### Adjusting strain along [001] under uniaxial stress to reach a chosen maximum zone-centre phonon frequency without LO shift in BeS (zinc blende)

The task was to determine at which strain along [001] under uniaxial stress BeS (zinc blende) has a maximum zone-centre phonon frequency without LO shift of 560.59 cm⁻¹ to within 0.50 cm⁻¹. I answered it with PBE runs in VASP. The available settings are limited to -3, -2, -1 and 0 %, and I have no runs at any other value.

Starting point: 0 %, result 556.17 cm⁻¹. Because the first result was too low at the extreme setting, only one side of the range is left to search. I took -1 % next and obtained 560.45 cm⁻¹. The result lies within the tolerance of the target, so no further runs are needed.